# Which biaxial strain in the (001) plane gives Al2O3 (C2/m) the required minimum direct gap

We search for the biaxial strain in the (001) plane that brings the minimum direct gap of Al2O3 (C2/m) to 7.230 eV within 0.010 eV, using HSE06@PBE in GPAW 26.7.0. The crystal structures come from an earlier relaxation with PBEsol. We can run calculations only at -4.5, -3, -1.5 and 0 %.

The first run, at 0 %, gives 6.804 eV.
Because the first run sits at an end of the range and falls short, the search continues on the one remaining side. Setting −1.5 % follows and yields 7.029 eV.
A straight line through the last two runs reaches the target at about −2.8 %. The nearest available setting is −3 %, which gives 7.187 eV.
The last step goes the right way but not far enough, so the next run moves on to −4.5 %. It gives 7.255 eV.
No setting meets the tolerance. The target of 7.230 eV lies between the results for the neighbouring settings −4.5 % and −3 %, but neither result comes close enough. The nearer one is −4.5 %, with 7.255 eV, and a straight line between the two results reaches the target at about −3.9 %.

The runs described above appear below in chronological order.

\begin{tabular}{lr}
\hline
strain (\%) & minimum direct gap (eV) \\
\hline
0 & 6.804 \\
-1.5 & 7.029 \\
-3 & 7.187 \\
-4.5 & 7.255 \\
\hline
\end{tabular}